The aim is to find the biaxial strain in the (001) plane at which the minimum direct gap of Si3Sn9O16 (C222) equals 1.99 eV to within 0.05 eV. I use r2SCAN+rVV10 calculations carried out with the unnamed code. All structures were relaxed with r2SCAN prior to the calculations reported here. For this question I was limited to -3, -1.5, 0, +1.5 and +3 %.

The initial run at 0 % gives a value of 1.52 eV.

Since the result is too low and one run does not indicate the direction, I add a run at +3 %, which gives 2.00 eV. This matches the target of 1.99 eV within the tolerance, so I stopped the search after two runs.